Here 11 films that contain phosphorus are checked one at a time for an electron affinity of 4.770 eV, to within 0.040 eV, using PBEsol in the unnamed plane-wave code.

Here is the band gap of each candidate, from earlier calculations.

| candidate | crystal structure | film | band gap (eV) |
|---|---|---|---|
| CdPbAsP(010) | Cc | 8.6 Å | 0.45 |
| Sr2ZnBiP(010) | P2_1/m | 8.9 Å | 0.74 |
| Ba2CuP2S2O6(001) | – | 13 Å, S at the surface | 0.18 |
| In4AsP3(11-20) | P3m1 | 10.5 Å | 1.17 |
| AlIn4Sb2P3(010) | Cm | 8.5 Å | 1.07 |
| GaP(110) | zinc blende | 17.3 Å | 0.96 |
| RuP4(001) | P-1 | 11.6 Å | 0.20 |
| AlInP2(11-20) | P3m1 | 10.0 Å | 1.41 |
| GaIn2AsP2(010) | Cc | 6.2 Å | 0.42 |
| HgP4(010) | P2_1/c | 7.8 Å | 0.32 |
| AlGa4As3P2(100) | I-4m2 | 5.9 Å | 0.17 |

The choice is guided by earlier results for films that contain phosphorus. There, crystals with a larger band gap mostly had a smaller electron affinity.

1. Candidate one is CdPbAsP(010), which gives 4.508 eV.
2. The result is too low. We move to HgP4(010), whose band gap is smaller at 0.32 eV, and get 4.523 eV.
3. The value falls short, so we pick AlGa4As3P2(100), with a smaller band gap of 0.17 eV. Its result is 5.026 eV.
4. By a linear estimate, the target needs a band gap of about 0.25 eV. Among the remaining crystals, RuP4(001) is closest at 0.20 eV. Its result is 4.796 eV.

That fits the target of 4.770 eV. The crystal is found after four runs.